**Tuning the mean nearest-neighbour distance of CoSi2 (fluorite) by pressure**

For CoSi2 (fluorite), the mean nearest-neighbour distance should reach 2.25 Å, give or take 0.01 Å. The setting varied is the pressure, and each run uses SCAN in VASP. Runs are available only at the following settings: 0, 3, 6 and 12 GPa.

Starting at 3 GPa, the calculation gives 2.28 Å. At this point the value is too high. We know that pressure usually brings the atoms closer together. Following that, the next choice is 6 GPa, and the result is 2.27 Å. Drawing a straight line through the last two results puts the target near 12.0 GPa. The closest setting on offer is 12 GPa, and it gives 2.25 Å. That is within the tolerance, so the search ends here.

The following table gathers every run described so far, listed in the order they were done.

| pressure (GPa) | mean nearest-neighbour distance (Å) |
|---|---|
| 3 | 2.28 |
| 6 | 2.27 |
| 12 | 2.25 |